Finding the biaxial strain in the (001) plane that gives KSrZrNbO6 (P4/nmm) a target mean nearest-neighbour distance

For KSrZrNbO6 (P4/nmm), find the biaxial strain in the (001) plane that gives a mean nearest-neighbour distance of 2.182 Å, to within 0.001 Å. You compute each setting with PBEsol in VASP. You can run the calculation only at 0, +0.75, +1.5 and +2.25 %.

A first calculation at 0 % gives 2.167 Å. The current value is too low. From physics we know that stretching a crystal usually moves its atoms apart, so +1.5 % is the sensible next choice. It yields 2.182 Å. This lies within the tolerance, so the search stops.